**Searching crystals of space group Pnma that contain oxygen for a target minimum direct gap**

Which of 16 crystals of space group Pnma that contain oxygen has a minimum direct gap of 2.9 eV, within 0.2 eV? Minimum direct gap is calculated one candidate at a time with LDA in GPAW. Before these runs, each structure was relaxed with r2SCAN. Known mean atomic mass of the candidates:

```
candidate,mean atomic mass (u)
CdTiO3,41.7
PbZrO3,69.3
InPO4,35.0
CaCo2O4,31.7
Li3NbO4,22.2
Y2O3,45.2
Li3PO4,14.5
AlGaO3,28.9
YGaO3,41.3
Ba2CdO3,72.5
Li3VO4,17.0
GaPO4,27.4
LiTaO3,47.2
GaInO3,46.5
KTaO3,53.6
MgGeO2,32.2
```

Among crystals of space group Pnma that contain oxygen, a higher mean atomic mass has mostly gone with a smaller minimum direct gap in earlier results. The choice follows this. GaPO4 first: 3.8 eV. The result is too high, so InPO4 follows, its mean atomic mass higher at 35.0 u. Result 3.0 eV. This crystal lies within tolerance of the target, and the search is complete.